Biaxial strain in the (001) plane and the band gap of Ga3InAs4 (P-43m)

This section asks one question. What biaxial strain in the (001) plane gives Ga3InAs4 (P-43m) a band gap of 0.655 eV, within 0.010 eV? Runs with r2SCAN in VASP settle it. All structures were first relaxed with PBEsol. The calculations here used those structures. Only the settings -2.4, -1.2, 0, +1.2 and +2.4 % are available for runs.

We start at +2.4 %. The result is 0.258 eV. The search started from an extreme setting. That run gave a value that was too low. All remaining settings therefore lie on one side. The next choice was 0 %, which gave 0.588 eV.

This moved toward the target, but not far enough. We go further, to -1.2 %. The result is 0.624 eV. The last two runs define a straight line. It meets the target near -2.2 %. The nearest setting we can use is -2.4 %, which gives 0.650 eV. The result lies within the tolerance. No further runs are needed.

All runs described above are listed here in order.

<table>
<tr><th>strain (%)</th><th>band gap (eV)</th></tr>
<tr><td>2.4</td><td>0.258</td></tr>
<tr><td>0</td><td>0.588</td></tr>
<tr><td>-1.2</td><td>0.624</td></tr>
<tr><td>-2.4</td><td>0.650</td></tr>
</table>